The task is to find which of 15 crystals of four elements has an elastic constant C12 of 29.4 GPa, within 4.0 GPa. Single-candidate runs with PET-MAD-S 1.6 in UPET 0.3.1 are used.

Earlier calculations give the following values of the volume per atom for the candidates.

| candidate | structure | volume per atom (Å³) |
|---|---|---|
| CsSnBrCl2 | P4/mmm | 36.185 |
| Mg2Zn4Se3S3 | P3m1 | 22.191 |
| Mg5HgTe4Se2 | P3m1 | 31.468 |
| Zn2CdBr4F2 | I4/mmm | 24.499 |
| Y4Zn2CuIr | R-3m | 21.278 |
| Al2GaInSb4 | P3m1 | 30.682 |
| Zr2TaNb2N5 | R3m | 11.380 |
| Cd4BiAsCl2 | P3m1 | 31.751 |
| TaV2CN2 | P3m1 | 9.513 |
| Ge4Sn2Pb3C | R3m | 28.190 |
| CaAg2IN | P4/mmm | 20.423 |
| TiNb2AlC2 | P6_3/mmc | 13.034 |
| AlCuSn2P4 | I-4 | 22.098 |
| Mg3Pb5SeS7 | R3m | 23.533 |
| Ti2Ta3V2C7 | R-3m | 10.233 |

The selection uses a trend seen in earlier results for crystals of four elements: a larger volume per atom mostly comes with a lower elastic constant C12.

1. Run 1: Ti2Ta3V2C7, elastic constant C12 116.7 GPa.
2. Since the result exceeds the target, the search turns to Al2GaInSb4, whose volume per atom is larger, at 30.682 Å³. Its result is 33.4 GPa.

This meets the target within the tolerance, and the search among the crystals ends here.